The aim here is to find which of 9 crystals of space group P1 that contain phosphorus has an effective electron mass of 0.13 mₑ within 0.02 mₑ, calculating the effective electron mass with PBE in GPAW 26.7.0 for one candidate at a time. The crystal structures used here had been relaxed beforehand with PBEsol.

Known from earlier work, the band gap of each candidate appears in the table below.

```
candidate       band gap (eV)
Al3Ga2InAs4P2            0.99
Si2AsP3O14               3.85
Si2As3PO14               2.79
Ga4In2As3P3              0.69
Ga4InAs2P3               1.10
Al6Ga4In2As3P9           1.39
AlGa10InAs2P10           0.57
AlGa4InAs3P3             0.97
Ga6Sb2AsP3               0.61
```

For crystals of space group P1 that contain phosphorus, previous results indicate that the effective electron mass is mostly larger when the band gap is larger, and the search made use of this.

1. Starting with Si2As3PO14, the calculation yields 0.51 mₑ.
2. Since the result lies above the target, the next candidate has a smaller band gap. It is Ga4InAs2P3, at 1.10 eV, and it gives 0.07 mₑ.
3. A straight line through the last two results puts the target at a band gap of about 1.33 eV. Of the candidates left, Al6Ga4In2As3P9 comes nearest, at 1.39 eV, and it gives 0.34 mₑ.

After three runs, the search closes without finding the crystal. The rule that guided it, applied to the values obtained, calls for a band gap from 1.10 eV to 1.39 eV, but no remaining candidate has a band gap in that range. The closest value came from Ga4InAs2P3, which gave 0.07 mₑ.